**Strain along [001] under uniaxial stress needed for a given electronic permittivity in C (diamond)**

At what strain along [001] under uniaxial stress is the electronic permittivity of C (diamond) equal to 5.842, within 0.004? PBEsol calculations in Quantum ESPRESSO give the answer. The search is limited to 0, +1.5, +3 and +4.5 %, as runs at other settings are not possible.

The first run, at 0 %, gives 5.795. Starting at the extreme setting left a value that is too low. Every remaining setting lies on one side. The next run uses +1.5 % and gives 5.816. By a straight line through the last two points, the target lies at about +3.4 %. +3 % is the nearest setting and gives 5.843. The result lies within the tolerance, so no further run is needed.

The runs, in the order in which they were carried out, are as follows.

| strain (%) | electronic relative permittivity |
|---|---|
| 0 | 5.795 |
| 1.5 | 5.816 |
| 3 | 5.843 |